At what biaxial strain in the (001) plane is the density of ZrIr3 (Cu3Au type) equal to 18.241 g/cm³, within 0.040 g/cm³? We settle this with PET-OMAD-S calculations in UPET. Only the settings -1.5, 0, +1.5 and +3 % can actually be computed here.

At -1.5 %, the first result is 18.530 g/cm³.

The current value is too high. From physics, stretching a crystal usually lowers its density, so the search moves on to 0 %. The result is 18.245 g/cm³.

That meets the target, so we stop after two runs.